## ZrSiC2 (R3m): control of the minimum direct gap by variation of the biaxial strain in the (0001) plane

The question addressed here is which biaxial strain in the (0001) plane yields a minimum direct gap of 1.17 eV for ZrSiC2 (R3m), within 0.01 eV. It is answered by PBE calculations in VASP. Runs can be carried out at 0, +1.5, +3 and +4.5 % and at no other settings.

A first run at +4.5 % gives 1.24 eV. With the first run placed at the extreme setting and its value too high, all remaining candidates lay on one side. Of these, +1.5 % was calculated next and yielded 1.10 eV.

The straight line through the two latest values crosses the target at roughly +3.0 %. Accordingly, +3 % is chosen as the nearest available setting, and 1.17 eV is obtained. Since the deviation from 1.17 eV is within the tolerance, this setting was accepted and the search was terminated after three runs.